Target for Li4TiO4 (Cmcm): a volume per atom of 10.196 Å³, within 0.004 Å³. I change the strain along [001] under uniaxial stress and calculate each setting with PBE in VASP 6.6.1. The settings open to me are -1, -0.5, 0, +0.5 and +1 %, and nothing else.

Starting at 0 %, I get 10.174 Å³.

Result is too low. From physics, stretching a crystal usually gives it more volume. Next I ran +0.5 %, and it gave 10.194 Å³. That matches 10.196 Å³ within tolerance. Done.